Selection of a crystal by ionisation energy from films with (11-20) faces that contain sulfur

To find which of 14 films with (11-20) faces that contain sulfur reaches an ionisation energy of 6.02 eV to within 0.07 eV, candidates were calculated in turn using PBEsol as implemented in VASP 6.6.1.

Earlier calculations give the mean nearest-neighbour distance for each candidate, as shown below.

| candidate | crystal structure | film | mean nearest-neighbour distance (Å) |
|---|---|---|---|
| Pb2SeS(11-20) | P3m1 | 7.6 Å | 2.73 |
| Li2In2SeS3(11-20) | – | 8 Å, Se at the surface | 2.48 |
| NaInS2(11-20) | R-3m | 5.7 Å | 2.56 |
| MgCdS2(11-20) | P3m1 | 4.1 Å | 2.39 |
| Mg2ZnCdS4(11-20) | R-3m | 3.7 Å | 2.34 |
| SrCa4S5(11-20) | R-3m | 4.0 Å | 2.65 |
| ZnHgSeS(11-20) | P3m1 | 6.1 Å | 2.39 |
| MgZnSeS(11-20) | R3m | 8.0 Å | 2.36 |
| GeSnTeS(11-20) | R3m | 4.1 Å | 2.56 |
| AgBiS2(11-20) | R-3m | 8.0 Å | 2.47 |
| ScAgS2(11-20) | R3m | 7.4 Å | 2.43 |
| Cd2SeS(11-20) | P3m1 | 8.4 Å | 2.51 |
| KGdS2(11-20) | R-3m | 8.1 Å | 2.75 |
| ZnS(11-20) | wurtzite | 5.7 Å | 2.26 |

Earlier results for films with (11-20) faces that contain sulfur show that those with a larger mean nearest-neighbour distance mostly have a lower ionisation energy, and this trend guided the choice.

The initial candidate, Li2In2SeS3(11-20), has a calculated ionisation energy of 6.24 eV. Since the value exceeds the target, the next candidate is Cd2SeS(11-20), whose mean nearest-neighbour distance is larger at 2.51 Å. Its result is 5.98 eV. This crystal is therefore the one that was sought, and the search ended there.